I wanted to know at which share of Si replaced by C the volume per atom of Si (diamond) would come to 17.5 Å³, within 0.7 Å³. This was worked out with PBEsol calculations in Quantum ESPRESSO 7.5. For this question, the available settings were 0, 12.5, 62.5, 87.5 and 100 %, and each run used one of these values.

The search began at 100 %, with a result of 5.6 Å³. The value from the first run was too low, and that run had been made at one end of the range of settings. This left only settings on one side, and of these 87.5 % was run next, giving 6.8 Å³. The last step had gone in the right direction but not far enough, so the next run was at 12.5 %, further on. This gave 17.2 Å³. The run at 12.5 % gave 17.2 Å³, which met the target of 17.5 Å³. In total, three runs were needed.